Goal: among 15 crystals that contain molybdenum, one with a Fermi velocity of 4.5 ×10⁵ m/s, within 0.2 ×10⁵ m/s. Candidates run one by one with PBE in ABINIT. Mean nearest-neighbour distance for each candidate, from earlier calculations:

| candidate | structure | mean nearest-neighbour distance (Å) |
|---|---|---|
| PtIrWMo | Pmm2 | 2.753 |
| AlCu2Mo | F-43m | 2.617 |
| NbWMo2 | P2/m | 2.761 |
| MoSiC2 | P-4m2 | 1.947 |
| PtMo | WC type | 2.786 |
| WMo | CsCl type | 2.747 |
| TiMo2 | Fmmm | 2.700 |
| ZrMoN2 | P4/mmm | 2.231 |
| TaMo | CsCl type | 2.797 |
| NbMo | Cmmm | 2.781 |
| MoSi2 | fluorite | 2.537 |
| TaWMo | P3m1 | 2.770 |
| Mo3Si | Fm-3m | 2.684 |
| MoC | zinc blende | 2.030 |
| TiMoSi2 | P-6m2 | 2.586 |

Earlier results for crystals that contain molybdenum show that those with a larger mean nearest-neighbour distance mostly have a higher Fermi velocity. This guides the choice.

1. TiMoSi2 first: 3.9 ×10⁵ m/s.
2. The value lies below the target, and a candidate with a larger mean nearest-neighbour distance is taken: TiMo2 (2.700 Å), which gives 4.5 ×10⁵ m/s.

This crystal lies within tolerance of the target, and the search is complete.